The task is to find which of 11 crystals that contain lead has a transverse speed of sound of 2.483 km/s, within 0.050 km/s. The transverse speed of sound is calculated one candidate at a time with PET-OMat-S in UPET. Here is the volume per atom of each candidate, taken from earlier calculations:

```
candidate      structure  volume per atom (Å³)
Pb2TeS              R-3m                  31.0
HgPdPb4             I422                  27.4
Ge3Pb               C2/m                  28.5
V2SnPbH2            Pmm2                  13.6
Pb5TeS4             C2/m                  28.7
LiPbBO4              I-4                  12.2
Sc3PbC             Pm-3m                  19.0
Hg2Pb2Se3S            Pm                  30.2
Si3Ge2Sn2PbC4         P1                  17.2
Rh4PbAs             R-3m                  17.8
Ge6SnPbTe8            Cm                  30.0
```

Among crystals that contain lead, a larger volume per atom has mostly gone with a lower transverse speed of sound in earlier results. I used that to guide the choice. The search begins with HgPdPb4. Its transverse speed of sound is 1.036 km/s. Since the value falls short, the next candidate is V2SnPbH2, whose volume per atom of 13.6 Å³ is smaller. The result is 2.056 km/s. That is too low, so the next candidate should have a smaller volume per atom: LiPbBO4, with a volume per atom of 12.2 Å³. It gives 2.451 km/s. This is close enough to the target of 2.483 km/s, so the search ends here, after three runs.